We search 11 crystals of space group Pmmm that contain phosphorus for a lattice parameter c of 8.050 Å within 0.100 Å, running PET-OMat-S in UPET on one candidate after another. The mean atomic mass is known beforehand for each candidate:

| candidate | mean atomic mass (u) |
|---|---|
| LiLaPbP2 | 83 |
| Ta3NbP4 | 95 |
| LiLaSnP2 | 65 |
| Li5MoAsPN | 28 |
| LiLaCdP2 | 64 |
| Sr2Tl2PN | 105 |
| Tl2Pt10AsP | 176 |
| LiLaGeP2 | 56 |
| Sc2PBr2Cl | 53 |
| In2Pt10AsP | 163 |
| CaLiAlP2 | 27 |

The choice draws on earlier results for crystals of space group Pmmm that contain phosphorus: where the mean atomic mass is higher, the lattice parameter c is mostly larger as well.

First, LiLaSnP2 yields 6.366 Å. The value undershoots, so we select Tl2Pt10AsP, whose mean atomic mass of 176 u is higher. This gives 8.063 Å. This crystal fits the target of 8.050 Å, and the search stops here.